## Matching a required maximum zone-centre phonon frequency without LO shift within crystals of four elements

Among 11 crystals of four elements, I looked for one with a maximum zone-centre phonon frequency without LO shift of 339.4 cm⁻¹ to within 20.0 cm⁻¹, running PET-OMat-S in UPET on one candidate after the other.

Here is the mean nearest-neighbour distance of each candidate, taken from earlier calculations:

```
candidate           mean nearest-neighbour distance (Å)
MnFe2Ni8Pt (P4mm)                                 2.507
SiSnPbC (Pmm2)                                    2.211
Mn2Zn4FePt (Pmmm)                                 2.657
Ni3Mo3SiGe2 (P-6)                                 2.408
Ti4Ta2CN (P-3m1)                                  2.321
BaSrIn4As4 (P-3m1)                                2.859
TiCoNiRu (F-43m)                                  2.558
In2NiSnO6 (P-6m2)                                 2.043
In2NiCu2Au (P-6m2)                                2.600
Zr2Ti2CoPt (C2/m)                                 2.704
Mn2FeCuSb2 (R3m)                                  2.542
```

Among crystals of four elements, a larger mean nearest-neighbour distance has mostly gone with a lower maximum zone-centre phonon frequency without LO shift in earlier results, so the next candidate is chosen accordingly.

First up is BaSrIn4As4. Its maximum zone-centre phonon frequency without LO shift comes out at 191.9 cm⁻¹. That is too low, so the next pick has a smaller mean nearest-neighbour distance: Zr2Ti2CoPt, with 2.704 Å. It gives 336.7 cm⁻¹. That result is within the tolerance of the target, so this is the crystal the search was after.